Which of 12 crystals that contain hydrogen has a maximum zone-centre phonon frequency without LO shift of 1197.1 cm⁻¹, within 100.0 cm⁻¹? The maximum zone-centre phonon frequency without LO shift is calculated for one candidate at a time, with PBE in VASP 6.6.1.

Earlier calculations give the mean nearest-neighbour distance of each candidate. The table lists these values.

```
candidate  structure  mean nearest-neighbour distance (Å)
ScH2F         P4/mmm                                 1.97
BaH2        fluorite                                 2.75
CdHClO        P6_3mc                                 1.75
FeCu2H6        Fm-3m                                 1.70
BaHBr         P4/nmm                                 2.93
BaReH9      P6_3/mmc                                 1.80
CaReH9      P6_3/mmc                                 1.77
PH4F          P6_3mc                                 1.49
SrHCl         P4/nmm                                 2.70
K3NaH4          Pmmm                                 2.68
Ca2OsH6        Fm-3m                                 1.91
Li4H3BrO3     P2_1/m                                 1.48
```

We choose candidates using a trend in earlier results for crystals that contain hydrogen. In these, the maximum zone-centre phonon frequency without LO shift is mostly lower when the mean nearest-neighbour distance is larger.

BaReH9 is the first candidate. It gives 2077.2 cm⁻¹. The value exceeds the target. ScH2F, whose mean nearest-neighbour distance is larger at 1.97 Å, is calculated next. It gives 1424.9 cm⁻¹. Since the value is too high, we move to a larger mean nearest-neighbour distance. The candidate is K3NaH4 (2.68 Å), which gives 801.0 cm⁻¹. The search ends without a match. From the results so far and the search rule, the wanted crystal should have a mean nearest-neighbour distance between 1.97 Å and 2.68 Å. No untried candidate lies in that range. The closest result was that of ScH2F, at 1424.9 cm⁻¹.